## Choice of biaxial strain in its plane for a target ionisation energy of Ga4Se3S (single layer)

For Ga4Se3S (single layer), the biaxial strain in its plane giving an ionisation energy of 6.179 eV (within 0.005 eV) is determined by SCAN calculations in GPAW. The crystal structures were relaxed beforehand with PBEsol. Calculations are available only at -1, -0.5, 0, +0.5 and +1 %.

Starting at 0 %, the result is 6.205 eV. Since the value is too high and one point gives no direction, +0.5 % is tried next, giving 6.180 eV. This is within tolerance of the target, 6.179 eV, and the search ends after two runs.